The band gap of K2NaGaAs2 (Ibam) was calculated with GPAW at the PBE0@PBE level for several values of the biaxial strain in the (001) plane, until a value of 2.370 eV was reached within 0.010 eV. Prior to these calculations, all structures were relaxed at the PBEsol level. The search is limited to the values -3, -2, -1 and 0 %, at which calculations can be performed.

A first run at 0 % gave 2.285 eV.
The first run was performed at an end of the range of settings and fell short of the target. The remaining candidates therefore lay on one side only, and the calculation was repeated with −1 %, giving 2.344 eV.
The direction of the last step was correct, but a larger change was needed. At −3 %, a value of 2.452 eV was found.
The runs at −3 % and −1 % lie on either side of the target. An intermediate setting, −2 %, was therefore used, and 2.401 eV was obtained.
No setting was found that meets the tolerance. The results for −2 % and −1 %, two neighbouring settings, lie on either side of 2.370 eV. With 2.344 eV, −1 % comes closest. Interpolating linearly between the two results gives an estimate of about −1.5 %.